Selecting from crystals that contain oxygen by their degrees of spin polarisation near the Fermi level

Which of 16 crystals that contain oxygen has a degree of spin polarisation near the Fermi level of 37.3 %, within 3.0 %? To find out, the degree of spin polarisation near the Fermi level is calculated with LDA in the unnamed plane-wave code for one candidate at a time.

For every candidate the mean nearest-neighbour distance is already known from earlier calculations. The table below collects these values.

| candidate | structure | mean nearest-neighbour distance (Å) |
|---|---|---|
| ScTiO3 | R-3c | 1.977 |
| CaEuTi2O6 | I-42m | 2.029 |
| GaFe2BiO6 | R3 | 1.944 |
| VAlO3 | R3c | 1.869 |
| TiVO4 | Cmmm | 1.902 |
| Y2MnRuO6 | Fm-3m | 2.008 |
| BaFeO3 | cubic perovskite | 2.081 |
| SrEuCuO4 | I4mm | 2.032 |
| BaCaRu2O6 | Imm2 | 2.049 |
| TiGaO3 | R3c | 1.923 |
| TiVO3 | R3c | 1.949 |
| SrEuTi2O6 | I-42m | 2.050 |
| Mn2SeO | I-4m2 | 2.098 |
| BaLaFe2O6 | Fm-3m | 2.059 |
| BaSrRu2O6 | Imm2 | 2.076 |
| Li2FeNiO4 | I-4m2 | 1.892 |

Within crystals that contain oxygen, earlier results show the degree of spin polarisation near the Fermi level mostly falling as the mean nearest-neighbour distance rises, so that a larger mean nearest-neighbour distance points to a lower degree of spin polarisation near the Fermi level. This guides the selection.

1. The search starts with TiVO3. Its degree of spin polarisation near the Fermi level is 57.8 %.
2. Above the target as it is, this result calls for a crystal with a larger mean nearest-neighbour distance. The choice falls on Y2MnRuO6, with 2.008 Å, which gives 35.4 %.

With this result inside the tolerance, the search among the crystals stops here.